## Screening crystals that contain gallium by maximum zone-centre phonon frequency without LO shift

The search asks which of 11 crystals that contain gallium has a maximum zone-centre phonon frequency without LO shift of 800.4 cm⁻¹, within 20.0 cm⁻¹. The maximum zone-centre phonon frequency without LO shift is calculated with PBEsol in VASP 6.6.1, one candidate at a time. Earlier calculations supply the mean nearest-neighbour distance of the candidates, and the table below gathers these values.

```
candidate	mean nearest-neighbour distance (Å)
K2GaAgF6 (Fm-3m)	2.1707
Al3Ga2As4P (I-4m2)	2.4326
GaPt3 (Cu3Au type)	2.7502
Ga4SbAs3 (Pmm2)	2.4755
YAl2GaN4 (P3m1)	1.9469
GaInS2 (P4/mmm)	2.6945
GaTlSeS (R3m)	2.6803
Zn2GaAgTe4 (I-42m)	2.6437
AlGa3P4 (Amm2)	2.3566
Ga4SbP3 (P-43m)	2.4106
MgGa2O4 (spinel)	1.9809
```

Among crystals that contain gallium, earlier results indicate that a larger mean nearest-neighbour distance mostly goes with a lower maximum zone-centre phonon frequency without LO shift, so the search was steered by the mean nearest-neighbour distance of each candidate.

1. The search starts with MgGa2O4, whose maximum zone-centre phonon frequency without LO shift comes out at 679.0 cm⁻¹.
2. The result is too low. A crystal with a smaller mean nearest-neighbour distance is chosen next, namely YAl2GaN4, with 1.9469 Å, and the calculation gives 786.4 cm⁻¹.

This crystal is the one that was looked for, and the search stopped here.